The question here concerns SiGe (Pmma): what biaxial strain in the (001) plane brings its volume per atom to 20.93 Å³, give or take 0.02 Å³? Calculations with r2SCAN, carried out in VASP, provide the answer. Runs can be made at -1.5, -1, -0.5 and 0 %, but not at values in between or beyond these.

A first calculation at 0 % returns 21.33 Å³. The result up to this point is too high. It is known that stretching a crystal usually gives it more volume, so the setting has to be shifted accordingly, and with -0.5 % the calculation gives 21.20 Å³. If the last two results are joined by a straight line, the target falls at about -1.54 %. The closest setting on offer is -1.5 %, which gives 20.92 Å³. With this result inside the tolerance, the search stops, having taken three runs in total.